For 12 films that contain molybdenum, the question is which one has a density of states near the Fermi level of 0.179 states/eV per atom, give or take 0.030 states/eV per atom. The density of states near the Fermi level of each candidate is calculated in turn with r2SCAN in the unnamed code. The table below lists the mean nearest-neighbour distance of each candidate, taken from earlier calculations.

| candidate | crystal structure | film | mean nearest-neighbour distance (Å) |
|---|---|---|---|
| Ti2MoSi6(001) | C222 | 12.9 Å | 2.5434 |
| Ti3Mo3C2N4(10-10) | – | 7 Å, C at the surface | 2.0768 |
| Ti2MoGe2(101) | P4/mbm | 12.3 Å | 2.5303 |
| Fe3Co5Mo2(110) | – | 10 Å, Mo at the surface | 2.4031 |
| HfMoCN(11-20) | P3m1 | 5.9 Å | 2.0725 |
| TaV2MoC4(010) | C2/m | 4.5 Å | 2.0532 |
| W3Mo(010) | Cmmm | 4.5 Å | 2.5850 |
| TiTa4Mo5(110) | P4/mmm | 9.0 Å | 2.7063 |
| MoB4(110) | Immm | 15.2 Å | 1.8388 |
| TaMoN(110) | P4/nmm | 4.3 Å | 2.1547 |
| RuMo(11-20) | WC type | 6.8 Å | 2.5825 |
| TaNb4Mo5(110) | P4/mmm | 4.5 Å | 2.6386 |

The choice of candidates follows a pattern seen in earlier results for films that contain molybdenum: a larger mean nearest-neighbour distance mostly comes with a higher density of states near the Fermi level.

1. First in line is Fe3Co5Mo2(110), with a density of states near the Fermi level of 0.618 states/eV per atom.
2. That is too high, so a crystal with a smaller mean nearest-neighbour distance comes next: TaV2MoC4(010), with 2.0532 Å. It gives 0.646 states/eV per atom.
3. This does not fit the rule of thumb: the result for TaV2MoC4(010) is further from the target, showing that mean nearest-neighbour distance alone does not settle it. The search continues. With the result too high, MoB4(110) follows, having a smaller mean nearest-neighbour distance of 1.8388 Å. It gives 0.180 states/eV per atom.

This is the crystal that was looked for, so the search ends here.